**Finding a target shear modulus among crystals that contain strontium**

We look for a crystal with a shear modulus of 28.9 GPa, allowing 0.9 GPa, among 14 crystals that contain strontium. One candidate at a time is calculated with PET-MAD-S 1.6 in UPET 0.3.1. Values of the mean nearest-neighbour distance for all candidates, known from earlier calculations, are given here.

<table>
<tr><th>candidate</th><th>mean nearest-neighbour distance (Å)</th></tr>
<tr><td>SrLi4TeC (R3m)</td><td>2.424</td></tr>
<tr><td>Sr3CdF8 (C2/m)</td><td>2.412</td></tr>
<tr><td>SrCaBi (Imm2)</td><td>3.354</td></tr>
<tr><td>BaSrZn2N2F2 (P2_1/m)</td><td>2.272</td></tr>
<tr><td>BaSr4Al9 (R-3m)</td><td>2.981</td></tr>
<tr><td>NaSrSb (P-62m)</td><td>3.251</td></tr>
<tr><td>Sr2Ag2BiAs (P-6m2)</td><td>2.954</td></tr>
<tr><td>Sr2CdPt (R3m)</td><td>3.001</td></tr>
<tr><td>Sr3CaMg8 (P3m1)</td><td>3.369</td></tr>
<tr><td>Sr3In (Fm-3m)</td><td>3.712</td></tr>
<tr><td>BaSrSi12 (Amm2)</td><td>2.507</td></tr>
<tr><td>Sr2Ag2PbAs (P-6m2)</td><td>2.943</td></tr>
<tr><td>BaSr2Sc2S6 (I4mm)</td><td>2.608</td></tr>
<tr><td>BaSrF4 (P4/nmm)</td><td>2.579</td></tr>
</table>

Within crystals that contain strontium, the shear modulus has mostly been lower where the mean nearest-neighbour distance is larger, according to earlier results. This rule, limited to crystals that contain strontium, steers the choice of candidates.

The first candidate is SrLi4TeC, with a shear modulus of 20.7 GPa. The value is too low. A smaller mean nearest-neighbour distance should help, so BaSrZn2N2F2 (2.272 Å) is next. Its result is 30.1 GPa. Joining the last two results by a straight line, the target falls at a mean nearest-neighbour distance of roughly 2.291 Å. Among those left, Sr3CdF8 with 2.412 Å is nearest, and its result is 28.4 GPa. This crystal meets the target of 28.9 GPa, and the search stops after three runs.